One of 11 crystals that contain gallium is wanted with an effective electron mass of 0.230 mₑ, within 0.008 mₑ. Candidates are calculated one at a time with r2SCAN+D3(BJ), using GPAW. The geometry of each crystal came from an earlier relaxation with r2SCAN, a method other than the one used for the values here. Earlier calculations already provide the band gap of each candidate, listed in the table below.

```
candidate,band gap (eV)
AlGaIn2As4 (Cm),0.7
AlGaIn2Sb4 (Cm),0.4
Ga2BN3 (R3),3.1
Ga2CdS4 (Ama2),1.4
Ga5As3P2 (Imm2),1.5
Al2Ga4As3P3 (P3m1),1.3
Ga3InCd2S8 (C2),1.5
Ga2In2SbAsP2 (Pm),0.3
Al3GaSbAs3 (Amm2),0.5
AlGa2In3P6 (Cm),1.4
AlGa5N6 (R3),2.9
```

Earlier results for crystals that contain gallium offer a useful guide: among them, a larger band gap mostly goes with a larger effective electron mass. That pattern shapes the choice of which candidate to try. The first candidate is AlGaIn2As4, and its effective electron mass comes out at 0.052 mₑ. Since the value is below the target, the search moves to a crystal with a larger band gap, namely AlGa5N6 (2.9 eV), which gives 0.212 mₑ. Joining the last two results with a straight line points to a band gap of about 3.1 eV. Among those still untried, Ga2BN3 (3.1 eV) is nearest, and its result is 0.326 mₑ. After three runs, the search ends without a match. Judging by the results gathered so far and the rule that steered the search, the crystal we are looking for should have its band gap somewhere between 2.9 eV and 3.1 eV, yet none of the candidates still untried falls in that window. The nearest result came from AlGa5N6, at 0.212 mₑ.